The question addressed was at which pressure the maximum zone-centre phonon frequency without LO shift of BaMoO3 (cubic perovskite) attains 531 cm⁻¹, within 3 cm⁻¹. It was answered by PET-MAD-S 1.6 calculations performed with UPET. Only the settings 0, 2, 4 and 6 GPa can be used for the runs.

The first run, at 0 GPa, gave 514 cm⁻¹.

A value below the target was obtained in the first run, which used a setting at one end of the range. The search is therefore continued on the one remaining side, with 4 GPa. The result is 551 cm⁻¹.

A linear estimate from the two most recent runs gives about 1.8 GPa. Since 2 GPa is the nearest available setting, it was used. The result was 533 cm⁻¹.

The target of 531 cm⁻¹ is thus met within the tolerance, and the search is ended after three runs.

The runs are summarized below in chronological order.

```
pressure (GPa)  max. phonon at Γ, no LO shift (cm⁻¹)
0                                                514
4                                                551
2                                                533
```